Calculations with PBEsol in Quantum ESPRESSO serve to locate the pressure at which TaNb3O8 (C2/m) reaches a lattice parameter c of 4.920 Å, within 0.010 Å. The available settings were limited to 0, 5, 10 and 15 GPa.

With the setting at 15 GPa, the first result is 4.668 Å.
The value so far is too low. Since pressure usually shortens the lattice parameters, the next setting is 10 GPa, which gives 4.777 Å.
A straight line through the last two runs reaches the target at about 3.4 GPa. The nearest available setting is 5 GPa, which gives 4.894 Å.
Further along in the same direction, the run at 0 GPa gives 4.925 Å.
That run, at 0 GPa, reaches 4.925 Å and so meets the target. In total, four runs were needed.
Exactly 4.920 Å would, by interpolation between the runs, correspond to about 0.81 GPa.